The task is to find the pressure at which Ta3Ru5W2 (P2/m) has a density of 15.49 g/cm³, within 0.04 g/cm³. The calculations use PBE in VASP. The available settings are limited to 0, 4, 8, 12 and 16 GPa.

A first calculation at 0 GPa yields 15.04 g/cm³. So far the value is too low. It is known that pressure raises the density. This points to 8 GPa as the next setting. The result is 15.47 g/cm³. This matches the target of 15.49 g/cm³ within the tolerance. The search stops here.